Screening crystals of three elements by volume per atom

Among 11 crystals of three elements, we look for one with a volume per atom of 11.71 Å³, to within 0.02 Å³. Candidates are calculated one after another with MEAM in LAMMPS.

Known in advance for every candidate: the mean atomic mass.

| candidate | mean atomic mass (u) |
|---|---|
| MnFeNi6 (P4/mmm) | 58 |
| Al2CoNi (P2/m) | 43 |
| MnFe2Co (Imm2) | 56 |
| Fe2Co3Ni3 (Pmmm) | 58 |
| MnFe2Ni9 (P-3m1) | 58 |
| Mn2FeNi (P2/m) | 56 |
| MnFeCo6 (P4/mmm) | 58 |
| MnFe5Co (Cm) | 56 |
| Mn2Fe2Ni (Fmm2) | 56 |
| Al5Co4Ni (P4/m) | 43 |
| MnFe2Co3 (Cmmm) | 57 |

Earlier results for crystals of three elements show that those with a higher mean atomic mass mostly have a smaller volume per atom. This guides the choice of the next candidate.

Fe2Co3Ni3 is calculated first and gives 11.27 Å³. Too low. Next is a crystal with a lower mean atomic mass, namely Al2CoNi (43 u), which gives 11.86 Å³. The value is above the target. The next candidate, MnFe2Co, has a higher mean atomic mass of 56 u and yields 11.71 Å³. This crystal meets the target 11.71 Å³ within the tolerance, so it is the one sought. The search ends after three runs.